One at a time, 13 crystals of space group Immm are calculated with rigid-ion Morse in LAMMPS until one gives a density of 6.9 g/cm³ within 0.1 g/cm³.

Each candidate's mean atomic mass, available beforehand, is tabulated below.

| candidate | mean atomic mass (u) |
|---|---|
| Ti3SiO8 | 25.0 |
| ZrTiGe2O8 | 34.4 |
| ZrSi2SnO8 | 32.8 |
| GeSn3O8 | 46.4 |
| Mg4CoO5 | 23.6 |
| ZnNi4O5 | 38.0 |
| ZrTi3O8 | 30.2 |
| Zr3GeO8 | 39.5 |
| SnSiO4 | 35.1 |
| ZrTiSi2O8 | 26.9 |
| Zr3SnO8 | 43.4 |
| Mg2NiO3 | 25.9 |
| Zr3SiO8 | 35.8 |

Within crystals of space group Immm, previous results link a higher mean atomic mass mostly to a higher density. The next candidate is chosen with this in mind.

First in line is ZrTiSi2O8, with a density of 4.5 g/cm³. A higher mean atomic mass is needed, and GeSn3O8 (46.4 u) is calculated next, returning 6.8 g/cm³. The result matches the target of 6.9 g/cm³, so this crystal is the one sought.